Calculations with PBEsol in Quantum ESPRESSO are used to find the biaxial strain in the (100) plane at which the density of MnPb2S3 (C2/m) is 7.00 g/cm³, within 0.01 g/cm³. Calculations can be carried out only at -0.8, 0, +0.8 and +1.6 %.

The first run, at -0.8 %, gives 7.10 g/cm³.

The current value is too high. It is known that stretching a crystal usually lowers its density. The search therefore moves to +0.8 %, which yields 7.00 g/cm³. Since this is within the tolerance, the search terminates here, having required two runs.